# On the biaxial strain in the (0001) plane required for a given density in GaInSeS (P-6m2)

This page records a search for the biaxial strain in the (0001) plane that brings the density of GaInSeS (P-6m2) to 4.896 g/cm³ (tolerance 0.009 g/cm³), using PBE+D3(BJ) as implemented in the unnamed code. Only the following settings can be computed: -1.5, -0.75, 0, +0.75 and +1.5 %.

A first calculation at 0 % gives a value of 4.852 g/cm³. The result up to this point is too low. Given that stretching a crystal usually lowers its density, the setting -1.5 % is taken next, and it gives 4.951 g/cm³.

A straight line through the last two runs reaches the target at about -0.67 %. The nearest available setting, -0.75 %, gives 4.900 g/cm³. The result is within the tolerance, so no further runs are needed. The search required three runs in total.

The following table gives all runs described above, in the order in which they were made.

| strain (%) | density (g/cm³) |
|---|---|
| 0 | 4.852 |
| -1.5 | 4.951 |
| -0.75 | 4.900 |